Which of 8 crystals of space group P4/nmm that contain oxygen has a band gap of 2.31 eV, to within 0.09 eV? Each candidate is calculated in turn with LAK in VASP. These calculations start from structures that had already been relaxed with PBE.

The table below gives the known mean atomic mass of every candidate.

| candidate | mean atomic mass (u) |
|---|---|
| MgPbO2 | 66 |
| LaFeBiO | 105 |
| YFeBiO | 92 |
| WMoO6 | 47 |
| BaSrHfTiO6 | 55 |
| ScFeBiO | 81 |
| LuFeBiO | 114 |
| WO3 | 58 |

Earlier results for crystals of space group P4/nmm that contain oxygen show that those with a higher mean atomic mass mostly have a smaller band gap, which guides the choice of candidate.

The first candidate is LuFeBiO, with a band gap of 0.00 eV. Since this lies below the target, the next candidate is BaSrHfTiO6, with a lower mean atomic mass of 55 u. It gives 2.25 eV. This crystal is therefore the one that was looked for, and no further candidates need checking.